We want to find the share of Se replaced by Te at which TlBiSe2 (R-3m) has a lattice parameter c of 8.073 Å, with a tolerance of 0.007 Å. To do this, we run PET-OMAD-S calculations in UPET at several settings. The available settings are 0, 25, 50, 75 and 100 %. Any answer therefore has to be one of these values.

We begin at 75 % and obtain 8.050 Å. The value is below the target. With only one point we cannot yet say in which direction to move, so we try 25 % next and get 7.907 Å. The change went in the wrong direction, so the next run is at 100 %, on the opposite side, giving 8.087 Å. No available setting gives a result within the tolerance. The neighbouring settings 75 % and 100 % bracket the target of 8.073 Å, yet both miss it. Of the two, 100 % comes closest, at 8.087 Å. Interpolating linearly between them, we would expect the target near 91 %.